To find the thickness of a film with (010) faces that brings the ionisation energy of TaVO5 (P2_1/m) to 6.67 eV (within 0.03 eV), I ran a series of PBE calculations in Quantum ESPRESSO. My runs are limited to 3.7, 5.6, 7.5 and 9.4 Å, with nothing in between.

I started at 9.4 Å and got 6.41 eV. A run at one limit of the range gave a value that is too low. The search can only move inward from there. Next comes 5.6 Å, with a result of 6.90 eV. The results at 5.6 Å and 9.4 Å are on either side of the target, so I picked 7.5 Å in between and got 6.66 eV. That falls inside the tolerance, and the search took three runs in total.

Here are all the runs I just described, in the order I made them:

| thickness (Å) | ionisation energy (eV) |
|---|---|
| 9.4 | 6.41 |
| 5.6 | 6.90 |
| 7.5 | 6.66 |